### Finding the biaxial strain in the (001) plane that gives Sn4Pb2Te3Se3 (P2/m) a target mean nearest-neighbour distance

The question addressed here is what biaxial strain in the (001) plane gives Sn4Pb2Te3Se3 (P2/m) a mean nearest-neighbour distance of 3.092 Å, to within 0.002 Å. Each step is a calculation with PET-MAD-S 1.6, carried out in UPET 0.3.1. The available settings are limited to -3.6, -2.4, -1.2 and 0 %.

Run 1 is at -3.6 % and gives 3.055 Å. The value so far is too low. Since stretching a crystal usually moves its atoms apart, the next run used -1.2 %, which gave 3.079 Å.

Drawing a straight line through the last two results puts the target near +0.1 %. At 0 %, the nearest setting available, the value is 3.092 Å. This meets the target within the tolerance, and the search finished after three runs.